Finding the strain along [0001] under uniaxial stress that gives Zr2Hf2C3N (R3m) a chosen volume per atom

Using LDA in SIESTA, we look for the strain along [0001] under uniaxial stress that brings the volume per atom of Zr2Hf2C3N (R3m) to 12.295 Å³, with a tolerance of 0.010 Å³. The available settings are limited to 0, +1, +2 and +3 %.

The first calculation is done at 0 %. It comes out at 12.088 Å³. Our current value is too low, and stretching a crystal usually gives it more volume. The search therefore moves to +1 %, which gives 12.158 Å³. From a straight line through the previous two runs, the estimate is about +3.0 %. The next run is at +3 %, as near to it as we can get, giving 12.301 Å³. That does it: +3 % gives 12.301 Å³, close enough to the target of 12.295 Å³. In all, we made three runs.